### How biaxial strain in the (0001) plane controls the band gap of ScAlInN3 (P3m1)

Goal of this search: a band gap of 3.513 eV for ScAlInN3 (P3m1), with a tolerance of 0.002 eV. The setting varied is biaxial strain in the (0001) plane. Calculations use GLLB-SC in GPAW. Structure relaxation was done separately, with PBEsol. Each run must use one of the listed settings. These are -1, 0, +1 and +2 %.

The search begins at 0 %, with a result of 3.486 eV. Too low, then. With one run, the direction is not yet clear. We try +1 % next and get 3.507 eV.

That step went the right way, but not far enough. So +2 %, further on, comes next. It gives 3.513 eV. Close enough. The target of 3.513 eV is reached, and the search ends after three runs.